We want the mean nearest-neighbour distance of Al2GaAs2P (P3m1) to be 2.3499 Å, within 0.0030 Å. The question is which pressure gives this. Calculations with PET-OMAD-S in UPET answer it. The allowed settings are 0, 1.5, 3, 4.5 and 6 GPa. We cannot run a calculation at any other setting.

At 0 GPa, the first calculation gives 2.4054 Å. We have a value that is too high. It is known that pressure usually brings the atoms closer together. This points to 1.5 GPa as the next setting. That run gives 2.3896 Å. Right direction, not far enough. Next is 3 GPa, which gives 2.3754 Å. A linear estimate from the last two runs gives about 5.7 GPa. The nearest available setting is 6 GPa. There we get 2.3498 Å. This meets the target of 2.3499 Å within the tolerance. The search took four runs.